Suppose we need the density of Ge3Sn (P-4m2) to be 5.559 g/cm³, to within 0.020 g/cm³. At which biaxial strain in the (100) plane does that happen? Calculations with rSCAN in VASP can tell us. For this question, the allowed settings are -2, -1, 0, +1 and +2 %. A run at any other setting is not possible.

Our first try is at +1 %, and it gives 5.311 g/cm³. So far the value is too low. Since stretching a crystal usually lowers its density, the next setting should lie on the side this points to, so we try 0 %. It gives 5.391 g/cm³.

Using a straight line through the two latest results, the estimate is about -2.1 %. The closest setting we can use is -2 %, and it yields 5.549 g/cm³. We are now within the tolerance, which ends the search after three runs.